# Tuning the density of KCdCO3F (P-6m2) through the pressure

I wanted to find the pressure at which KCdCO3F (P-6m2) has a density of 4.22 g/cm³ (tolerance 0.01 g/cm³), so I ran UPET with PET-MAD-S 1.6 at several settings. I can't choose the setting freely. The runs can be done at 0, 1.5, 3 and 6 GPa and at no other values.

Starting at 0 GPa, I got a value of 3.92 g/cm³. The value so far was too low. Since pressure raises the density, I knew which side to go to, and the next run at 3 GPa gave 4.08 g/cm³. A linear estimate from the two latest runs gives about 5.6 GPa. The nearest available setting is 6 GPa, and there the result was 4.22 g/cm³. Close enough to the target, so I stopped here.